Calculations with MACE-MPA-0, performed in MACE for one candidate at a time, are used to find which of 14 crystals of three elements has an elastic constant C33 of 374.9 GPa to within 20.0 GPa.

Values of the mean nearest-neighbour distance from earlier calculations are listed below for all candidates.

| candidate | structure | mean nearest-neighbour distance (Å) |
|---|---|---|
| Al4InSb5 | R3m | 2.6978 |
| TiNbN2 | P-3m1 | 2.1623 |
| Si4GeC5 | P3m1 | 1.9090 |
| Ta2FeRu | P4/mmm | 2.6746 |
| TaVC2 | P-3m1 | 2.1776 |
| CoMoSi | P-62m | 2.3760 |
| Ag4Hg4Pd | I4/mmm | 2.8846 |
| TaNb5N6 | P-6 | 2.0828 |
| BaIrGe | P4/nmm | 2.7978 |
| AlB2N3 | I-4m2 | 1.6552 |
| Ca2Zn3O5 | R3m | 2.0497 |
| NbIr2Mo5 | P-4m2 | 2.5577 |
| MnPdPt2 | P4mm | 2.7317 |
| In5Cu6Ag | P3m1 | 2.6608 |

The choice of candidates is guided by earlier results for crystals of three elements, in which a larger mean nearest-neighbour distance mostly accompanies a lower elastic constant C33.

The first calculation, for TaVC2, gives 611.5 GPa.

As the result exceeds the target, the next candidate should have a larger mean nearest-neighbour distance. NbIr2Mo5, at 2.5577 Å, is chosen and yields 340.1 GPa.

Drawing a straight line through the two most recent results, one expects the target at a mean nearest-neighbour distance of roughly 2.5090 Å. Among those left, CoMoSi (2.3760 Å) is nearest, and its result is 349.9 GPa.

No untried candidate has a mean nearest-neighbour distance between 2.1776 Å and 2.3760 Å, which is the range indicated by the results so far and by the rule guiding the search. The search is therefore closed after three runs. The closest result was 349.9 GPa, for CoMoSi.